### Selecting a crystal by minimum direct gap from crystals that contain aluminium

The goal is a minimum direct gap of 3.1 eV, with a tolerance of 0.1 eV. We go through 10 crystals that contain aluminium one at a time and calculate the minimum direct gap with PBE+D3 in ABINIT 10.8.3. The crystal structures come from a prior relaxation with PBE.

The following table gives the mean atomic mass of the candidates, known before the search.

| candidate | structure | mean atomic mass (u) |
|---|---|---|
| AlGaIn2O6 | P-6m2 | 42.2 |
| AlGaIn2P4 | Pm | 56.3 |
| AlP | zinc blende | 29.0 |
| Al2GaN3 | P3m1 | 27.6 |
| AlN | wurtzite | 20.5 |
| Al2InSb3 | Imm2 | 89.0 |
| Al4SbAs3 | P-43m | 56.8 |
| AlGaIn2As2P2 | Pm | 67.3 |
| AlGa3O6 | Cm | 33.2 |
| ZnAl2O4 | spinel | 26.2 |

The search draws on earlier results for crystals that contain aluminium, which show that a higher mean atomic mass mostly comes with a smaller minimum direct gap.

A calculation on AlN opens the search and returns 4.1 eV. To bring the result down toward the target, we choose a higher mean atomic mass: AlGaIn2O6 with 42.2 u, giving 1.9 eV. The last two results suggest, by a linear estimate, a mean atomic mass of about 30.4 u, so the next candidate is AlP (29.0 u). Its result is 3.1 eV. That identifies the crystal in question, which ends the search after three runs.